Calculations with MACE-MPA-0+D3(BJ) in MACE, done one candidate at a time, are used to find which of 12 crystals of space group R3m has a maximum zone-centre phonon frequency without LO shift of 586 cm⁻¹ within 20 cm⁻¹.

Each candidate's bulk modulus, taken from earlier calculations, is shown in the following table.

```
candidate    bulk modulus (GPa)
MnZnPCl                   31.26
Al3Ga2As3P2               86.99
Sc2Te2Se                  27.40
Al2AsP                    96.14
LiBrO3                    23.00
Mg2PbI6                   16.65
Al6GaSb7                  60.74
YSc3InN5                 187.08
Ga2In3As3P2               64.07
Bi2Sb2Te5Se               37.59
Sc2Al2InN5               221.12
ScAgPt3O8                145.03
```

For crystals of space group R3m, earlier results show that the maximum zone-centre phonon frequency without LO shift is mostly higher where the bulk modulus is higher. This rule guides which candidate comes next.

A first calculation, for Al2AsP, yields 412 cm⁻¹. The value is below the target. A candidate with a higher bulk modulus, ScAgPt3O8 at 145.03 GPa, gives 586 cm⁻¹. This crystal matches the target of 586 cm⁻¹ and is the one that was looked for. The search ends after two runs.